**Crystals of space group Fm-3m that contain fluorine: search for a crystal with the required lattice parameter a**

The task was to find which of 11 crystals of space group Fm-3m that contain fluorine has a lattice parameter a of 9.24 Å, within 0.07 Å. The lattice parameter a was calculated for one candidate at a time with MACE-MPA-0 in MACE.

The mean atomic mass was known for each candidate in advance:

```
candidate  mean atomic mass (u)
Rb2KAlF6                   35.1
K2MnAuF6                   44.4
K3InF6                     34.6
TiCoF6                     27.6
Cs2ZnMoF6                  54.1
K2NaCrF6                   26.7
Cs2HgMoF6                  67.6
K2TlRuF6                   49.8
NaAsF6                     26.5
ZrNiF6                     33.0
ZrCoF6                     33.0
```

Among crystals of space group Fm-3m that contain fluorine, earlier data showed mean atomic mass and lattice parameter a mostly rising together: a higher mean atomic mass usually meant a larger lattice parameter a. Candidates were picked accordingly.

The initial candidate, ZrNiF6, yielded a lattice parameter a of 8.09 Å. Too low. The next candidate, Cs2ZnMoF6, had a higher mean atomic mass (54.1 u) and gave 9.95 Å. A linear estimate from the last two results placed the target near a mean atomic mass of 46.0 u. The closest remaining candidate, K2MnAuF6 at 44.4 u, returned 8.75 Å. Drawing a straight line through the last two points gave a mean atomic mass of about 48.4 u. K2TlRuF6, with 49.8 u, was nearest among those left and yielded 9.21 Å. The result met the target of 9.24 Å within the tolerance, so this was the crystal being sought.